Determination of the biaxial strain in the (0001) plane at which GaIn4Sb2P3 (R3m) attains a given in-plane stress

The in-plane stress of GaIn4Sb2P3 (R3m) is to be brought to 1.62 GPa, with a tolerance of 0.20 GPa, by varying the biaxial strain in the (0001) plane. All values are obtained from PBEsol calculations in VASP 6.6.1. It is assumed that runs are possible at -1.5, -0.75, +0.75 and +1.5 % and at no other settings.

The first run, at −1.5 %, gives −1.65 GPa. It is known that more stretching needs more tensile stress. With the current value too low, the setting is therefore moved to −0.75 %, and −0.83 GPa is obtained. Drawing a straight line through the two most recent results places the target at about +1.49 %. The calculation is carried out at +1.5 %, the setting closest to this, giving 1.55 GPa. This value is accepted, as it lies within the tolerance of the target.

The table below lists the runs described above, in the order in which they were performed.

<table>
<tr><th>strain (%)</th><th>in-plane stress (GPa)</th></tr>
<tr><td>−1.5</td><td>−1.65</td></tr>
<tr><td>−0.75</td><td>−0.83</td></tr>
<tr><td>1.5</td><td>1.55</td></tr>
</table>